**Selecting by formation energy among crystals of three elements**

Among 8 crystals of three elements, I wanted to find one with a formation energy of -0.440 eV/atom, allowing 0.100 eV/atom. Rather than calculating all of them, I computed the formation energy with PW91 in SIESTA for one candidate after another.

For each candidate I already have the mean nearest-neighbour distance from previous calculations, which the following table lists.

```
candidate  structure  mean nearest-neighbour distance (Å)
LiLuO2      I4_1/amd                               2.2117
TaNbP2          Imm2                               2.5417
Hf2SnC      P6_3/mmc                               2.4879
TiSi2O6         C222                               1.6584
Nb2AlCo        F-43m                               2.7264
NbW2O8          Cmmm                               1.9507
TiNb2N3         P2/m                               2.1744
BaSn2P2       I4/mmm                               2.9527
```

For crystals of three elements, previous results indicate that the formation energy is mostly higher when the mean nearest-neighbour distance is larger. This tells me which candidate to take next.

The first candidate is TiNb2N3, with a formation energy of -1.483 eV/atom. As the value is too low, I went on to TaNbP2, whose mean nearest-neighbour distance of 2.5417 Å is larger. The calculation gives -0.991 eV/atom. Since the value falls short of the target, the next candidate should have a larger mean nearest-neighbour distance. I chose Nb2AlCo (2.7264 Å) and obtained 0.020 eV/atom. The search therefore ends without a match. Taken together with the rule I followed in choosing candidates, the results so far place the wanted crystal at a mean nearest-neighbour distance between 2.5417 Å and 2.7264 Å, yet none of the candidates I have not tried falls in that interval. The nearest result came from Nb2AlCo, at 0.020 eV/atom.